At which strain along [1-100] under uniaxial stress does the band gap of AlIn3O6 (R3) reach 1.729 eV, within 0.004 eV? Calculations with PBEsol in VASP are used to find out. Runs can be done only at -0.75, 0, +0.75 and +1.5 %, and at no other settings.

First up is +1.5 %, giving 1.648 eV. Run one used an extreme setting, and its value was too low. That leaves settings on one side only, and +0.75 % comes next, giving 1.683 eV.

The last two runs, joined by a straight line, suggest about -0.24 %. At 0 %, the nearest setting on offer, the result is 1.715 eV. That moved in the right direction, though not far enough. Going on to -0.75 % gives 1.728 eV. This is close enough to 1.729 eV, and the search ends.